## Tuning the in-plane stress of WMoS4 (P-6m2) by varying the biaxial strain in the (0001) plane

The task is to find the biaxial strain in the (0001) plane at which WMoS4 (P-6m2) has an in-plane stress of 7.3 GPa, within 0.9 GPa. The calculations are carried out with PBE+D3(BJ) in VASP. Calculations can only be run at the following settings: -3, -1.5, +1.5 and +3 %.

The first run, at −3 %, gives −9.9 GPa. The value so far is too low. Since more stretching needs more tensile stress, the next setting should be −1.5 %, which gives −4.7 GPa. A straight line through the last two runs reaches the target at about +2.0 %. The nearest available setting is +1.5 %, which gives 4.2 GPa. From a straight line through the two most recent points, the target lies near +2.5 %. At +3 %, the nearest available setting, the result is 7.9 GPa. This result is close enough to the target, so no further runs are needed.